## Choosing share of O replaced by S to set the mean nearest-neighbour distance of CaO (rock salt)

The aim is to find the share of O replaced by S at which CaO (rock salt) has a mean nearest-neighbour distance of 2.395 Å, to within 0.020 Å. I use PBEsol in Quantum ESPRESSO 7.5. The settings I can compute are limited to 0, 25, 50, 75 and 100 %.

I start at 50 % and obtain 2.640 Å.

That is too high, and one run does not show which way to go, so I try 100 %. It gives 2.816 Å.

The last step went the wrong way, so I try 0 %, on the other side. It gives 2.384 Å.

It matches the target of 2.395 Å within the tolerance. Search complete.